**Finding a target mean nearest-neighbour distance among crystals of space group R3m**

We look among 15 crystals of space group R3m for one with a mean nearest-neighbour distance of 2.0736 Å, within 0.0300 Å. The mean nearest-neighbour distance is calculated with SevenNet-0 in SevenNet, one candidate after another. The table below gives the mean atomic mass of each candidate, which is known beforehand.

| candidate | mean atomic mass (u) |
|---|---|
| HfSnCO | 81 |
| AlB4As4N | 38 |
| MgZnCd2S4 | 55 |
| VWCN | 65 |
| Ti2Si3Sn2C3 | 45 |
| Si4Sn | 46 |
| Al7As6P | 48 |
| Fe2Co2Ni | 58 |
| CaTiO2F2 | 26 |
| Ca2ClF3 | 29 |
| Rb2Ba3Sr3 | 106 |
| Zn2Ga2CdO6 | 44 |
| CsGeBr3 | 89 |
| CuSbSe2 | 86 |
| Al2Ga5Sb4As3 | 80 |

We know from earlier results that, within crystals of space group R3m, a higher mean atomic mass usually comes with a larger mean nearest-neighbour distance, and we let this guide the choice.

The search opens with CuSbSe2, which gives 2.5327 Å. Since the value is too high, we choose VWCN, which has a lower mean atomic mass of 65 u. The calculation yields 2.0712 Å. With this value inside the tolerance, the search is complete after two runs, and this crystal is the one sought.